## The band gap of crystals of space group P-4m2 that contain iodine and the selection of a candidate

This section seeks, among 11 crystals of space group P-4m2 that contain iodine, one whose band gap is 1.45 eV within 0.06 eV. Each candidate is calculated in turn with PBE+D3(BJ) in VASP.

Values of the mean nearest-neighbour distance, known from earlier calculations, are collected below for all candidates.

```
candidate  mean nearest-neighbour distance (Å)
ZnHgI4                                   2.737
CdHgI4                                   2.826
HgIF                                     2.550
HgICl                                    2.691
MgHgI4                                   2.789
LiAlI4                                   2.687
CdHgI2Br2                                2.742
CuHgI4                                   2.692
HgIBr                                    2.754
LiGaI4                                   2.696
CuIBr                                    2.458
```

For crystals of space group P-4m2 that contain iodine, earlier results indicate that a larger mean nearest-neighbour distance usually comes with a larger band gap. The search uses this as a guide.

1. For LiAlI4, the first candidate, the band gap comes out as 0.18 eV.
2. Next comes CdHgI4, chosen for its larger mean nearest-neighbour distance of 2.826 Å because the last result was too low, and it yields 1.45 eV.

Since the result is close enough to the target of 1.45 eV, this is the crystal sought, found after two runs.